The aim is to identify one of 10 crystals that contain magnesium with a band gap of 1.0 eV, accurate to 0.2 eV, and PBEsol+D3 calculations in GPAW 26.7.0 are carried out candidate by candidate. The structures had been optimised beforehand with PBEsol, a different method from that of the present calculations.

The mean atomic mass of every candidate is already known and is listed in the following table.

```
candidate    structure  mean atomic mass (u)
MgZn2S3           P3m1                 41.87
MgCdSe2          P-4m2                 73.66
Mg2SiO4          P-3m1                 20.10
MgZn3Se2S2        Cmm2                 55.31
MgZnNF           P-6m2                 30.67
MgCO3             R-3c                 16.86
Mg3Zn2CdTe6       P31m                 90.14
MgAl2O4         spinel                 20.32
MgHg3Te3Se      P4/mmm                135.98
MgIn2Se2S2          C2                 68.00
```

For crystals that contain magnesium, earlier results show that the mean atomic mass and the band gap mostly move in opposite directions, with a higher mean atomic mass usually coinciding with a smaller band gap, and the search made use of this. Calculated first, MgZn2S3 has a band gap of 2.2 eV. As the result exceeds the target, the search turns to a crystal with a higher mean atomic mass, namely MgCdSe2 (73.66 u), and obtains 1.4 eV. The linear estimate points to a mean atomic mass of about 89.55 u, and among the crystals still available Mg3Zn2CdTe6, at 90.14 u, lies closest. It gives 1.3 eV. The value lies above the target, which points to a candidate whose mean atomic mass is higher. For MgHg3Te3Se, with 135.98 u, the result is 0.0 eV. Taken together, the results obtained so far and the rule that guided the search place the desired crystal at a mean atomic mass between 90.14 u and 135.98 u, yet none of the untried candidates falls within that window. The closest value came from Mg3Zn2CdTe6, at 1.3 eV.